The aim is to find the pressure that brings the change in volume per atom of SrWO4 (I4_1/a) to -7.66 %, within 0.30 %. This is done by a sequence of calculations with PBE in the unnamed code. The settings open to calculation are restricted to 2, 4, 6 and 8 GPa.

A value of -5.42 % results from the first run, at 4 GPa. This value is too high. Since a single run does not show in which direction to proceed, a second run is made at 6 GPa. It gives -7.61 %. This is within the tolerance, and the search ends.